This example shows how to search for the share of Cs replaced by Rb that brings the density of CsO (Immm) to 3.93 g/cm³, within 0.05 g/cm³. Each run is a PBEsol calculation in the unnamed plane-wave code. Each calculation has to use one of the settings listed here: 0, 16.7, 50, 83.3 and 100 %.

We begin at 50 %, which gives 4.42 g/cm³. Too high, then. One run alone does not show the direction, so we also run at 16.7 %, which gives 4.74 g/cm³.

That step took us away from the target, so the next run is at 83.3 %, on the other side. This gives 4.08 g/cm³. Using a linear estimate based on the last two runs, the target should lie at about 98 %. We try 100 %, the nearest available setting, which gives 3.90 g/cm³. That falls within the tolerance, and the search is complete.